The task is to find, among 14 crystals that contain zinc, a crystal whose formation energy lies within 0.070 eV/atom of -0.995 eV/atom. Candidates are calculated one after the other with PBE in GPAW. Values of the mean nearest-neighbour distance for all candidates come from earlier calculations and are shown here.

| candidate | structure | mean nearest-neighbour distance (Å) |
|---|---|---|
| Zn2Cd2HgSe3S2 | Cm | 2.4971 |
| MgZnO2 | C2/m | 2.1328 |
| Mg2Zn3CdO6 | C2 | 2.0067 |
| MgHfZnSe4 | C2/m | 2.5374 |
| ZnSnSeS | P3m1 | 2.5249 |
| Zn3HgTe4 | P3m1 | 2.6949 |
| MgZn2SnO4 | C2/m | 2.1416 |
| Zn2PbSb | Pm | 2.8024 |
| ZnHg2Te3 | Imm2 | 2.7414 |
| MgZn3S4 | Amm2 | 2.3682 |
| KZn2Ga2 | P4/nmm | 2.8099 |
| Cs2Zn2Br3Cl3 | P-6m2 | 2.8049 |
| K4ZnAs2 | R-3m | 2.9421 |
| ZnHgSeS | P3m1 | 2.4819 |

Among crystals that contain zinc, a larger mean nearest-neighbour distance has mostly gone with a higher formation energy in earlier results, and the search uses this as a guide.

The search starts with ZnSnSeS, which gives a formation energy of -0.452 eV/atom. With the value too high, a candidate with a smaller mean nearest-neighbour distance follows. MgZn3S4, whose mean nearest-neighbour distance is 2.3682 Å, gives -0.966 eV/atom. The search ends here, as this crystal is the one that was looked for.